Which of the crystals of space group P1 meets a target effective electron mass

The aim is to find, among 9 crystals of space group P1, one with an effective electron mass of 0.661 mₑ, give or take 0.020 mₑ. Candidates are calculated one by one with PBEsol in VASP.

Here is the band gap for each candidate, taken from earlier calculations.

| candidate | band gap (eV) |
|---|---|
| AlGaIn2S6 | 1.4 |
| AlGaIn2Se6 | 0.8 |
| AlGaIn2Te6 | 0.6 |
| Mg2Ag4Ge2Te5S3 | 0.4 |
| ScAl4GaIn2O12 | 3.1 |
| Li4H4SeSO10 | 4.3 |
| HfSi4Ge3O16 | 4.4 |
| In4Te3S3 | 0.9 |
| K4Se3S3 | 0.9 |

For crystals of space group P1, earlier data suggest the band gap and the effective electron mass mostly rise together: a larger band gap usually means a larger effective electron mass. This steers the search. The search opens with ScAl4GaIn2O12, and the result is 0.337 mₑ. Below target. Next is HfSi4Ge3O16, chosen for its larger band gap (4.4 eV), and it gives 0.652 mₑ. That matches 0.661 mₑ closely enough, so this crystal is the one.